The in-plane stress of Au2Pb (cubic Laves) should come to −0.793 GPa, within 0.060 GPa. I searched for the biaxial strain in the (001) plane that does this, using PET-OMAD-S in UPET. Keep in mind that the settings are limited to -1.6, -0.8, +0.8 and +1.6 %.

I began with a run at +1.6 %. It came out at 0.474 GPa. We are too high at this point. It is known that more stretching needs more tensile stress. That points to +0.8 %, which gives 0.229 GPa.

Drawing a straight line through the last two points gives about −2.54 %. The closest I could run was −1.6 %, which gave −0.808 GPa. This lies within the tolerance of the target. The search took three runs.